### Tuning the density of states near the Fermi level of Hf2Ni2Si3Ge (Pm) by strain along [100] under uniaxial stress

At which strain along [100] under uniaxial stress does the density of states near the Fermi level of Hf2Ni2Si3Ge (Pm) come to 0.53 states/eV per atom, within 0.01 states/eV per atom? We answer this with calculations using PBE in VASP. The settings available for the runs were -2, -1, 0, +1 and +2 %, and no others.

We start at 0 %, which gives 0.46 states/eV per atom.

This is too low, but a single point does not show the direction, so we make a second run at +2 %. The result is 0.53 states/eV per atom. Since the result now agrees with the target within the tolerance, no further runs are needed.